To find which of 14 crystals of space group R-3 reaches a density of 3.055 g/cm³ (within 0.200 g/cm³), I ran PBEsol in GPAW on one candidate after another.

The mean atomic mass is already known for every candidate, as listed below.

| candidate | mean atomic mass (u) |
|---|---|
| ZrTiTa12 | 165 |
| HfCu2WO6 | 59 |
| CdPtH6 | 39 |
| Bi2TeO6 | 71 |
| CdGeO3 | 47 |
| BaCu2Bi2O8 | 62 |
| Cu2WSnO6 | 53 |
| CaCdC2O6 | 27 |
| Ba3WO6 | 69 |
| Li6MoO6 | 18 |
| InAgGe2O6 | 46 |
| CaMgSi2O6 | 22 |
| CdPtCl6 | 65 |
| IrRu3Se8 | 94 |

For crystals of space group R-3, earlier results show that those with a higher mean atomic mass mostly have a higher density, so I used that to guide the choice. I began with Cu2WSnO6. Its density comes out at 7.997 g/cm³. Since the value is too high, the next choice is Li6MoO6, whose mean atomic mass is lower at 18 u. The result is 3.008 g/cm³. That matches 3.055 g/cm³, so this is the crystal I was after, found in two runs.